The question addressed is which of 9 crystals that contain aluminium has a band gap of 2.375 eV, within 0.100 eV. The band gap is calculated one candidate at a time with LDA in SIESTA.

The mean atomic mass of each candidate is already known and is listed below.

| candidate | mean atomic mass (u) |
|---|---|
| Al3Ga2As3P2 (R3m) | 50.71 |
| Al2BN3 (Immm) | 17.80 |
| Al2CuIr (Cmme) | 77.43 |
| Al2CoCu (P4/mmm) | 44.11 |
| AlSiS (R-3m) | 29.04 |
| Al2AsN (P-4m2) | 35.72 |
| Al3GaPb2O8 (P1) | 49.50 |
| AlAu (R-3m) | 111.98 |
| Al4CuIr (P4/mmm) | 60.62 |

For crystals that contain aluminium, it is known from earlier results that a higher mean atomic mass mostly goes with a smaller band gap. Candidates are chosen with this in mind.

A first calculation was made for Al2AsN, giving 0.000 eV.

The value is too low. The search moves to a lower mean atomic mass. For Al2BN3, with 17.80 u, the result is 2.496 eV.

Drawing a straight line through the last two results gives a mean atomic mass of about 18.67 u for the target. Among those left, AlSiS (29.04 u) is nearest, and it yielded 0.667 eV.

At this stage the search is considered complete, with no crystal found. The results so far, read together with the search rule, point to a mean atomic mass between 17.80 u and 29.04 u. No untried candidate is located in that range. Of all the results, the one for Al2BN3 came closest, at 2.496 eV. The total effort amounted to three runs.